Finding the share of C replaced by Si that gives CN (Pnnm) a chosen lattice parameter a

We want to find the share of C replaced by Si at which CN (Pnnm) has a lattice parameter a of 4.566 Å, give or take 0.040 Å. To get there we run PBEsol calculations in VASP. The settings we can run are 0, 25, 50, 75 and 100 %, and those are the only ones available to us.

We begin at 0 %, which gives 3.932 Å. Since the first run sat at one end of the range and its value was already too low, there is only one direction left to go. So we move to 25 %, which gives 4.127 Å. Putting a straight line through the last two results puts the target at roughly 81 %. The closest setting is 75 %, and there we get 4.564 Å. This result is close enough to the target of 4.566 Å, which ends the search.